Which of 13 crystals of space group P4/nmm has a bulk modulus of 79 GPa, within 7 GPa? To find out, the bulk modulus was calculated for one candidate after another with MACE-MPA-0 in MACE.

The following table shows the volume per atom of each candidate, which was obtained in earlier calculations.

| candidate | volume per atom (Å³) |
|---|---|
| CoNiGe4 | 15.567 |
| SmZnSi | 19.989 |
| KCeTiO4 | 14.505 |
| ZrNiGe2 | 16.384 |
| FeRu | 12.763 |
| ZrPtGe2 | 17.653 |
| In2SeS | 24.568 |
| LaCrSi | 21.039 |
| NbMo | 16.843 |
| LaNiBP | 16.733 |
| ZrSiO | 13.347 |
| In2SbAs | 26.056 |
| TiVC | 11.545 |

The choice of candidates was guided by earlier results for crystals of space group P4/nmm, in which a larger volume per atom is mostly accompanied by a lower bulk modulus. The first candidate is ZrNiGe2, and its bulk modulus comes out as 117 GPa. As this is too high, a crystal with a larger volume per atom was needed, and ZrPtGe2, at 17.653 Å³, gives 137 GPa. The result for ZrPtGe2 moved away from the target, against the rule of thumb, so the volume per atom is clearly not all that matters. The search continues below. Since the result is too high, I moved to LaCrSi, whose volume per atom is larger at 21.039 Å³, and this gives 55 GPa. A linear estimate based on the last two results suggests a volume per atom of about 20.048 Å³. Of the remaining crystals, SmZnSi (19.989 Å³) lies nearest to this, and its result is 75 GPa. The result is within the tolerance of the target, which means this is the crystal being looked for. The search took four runs.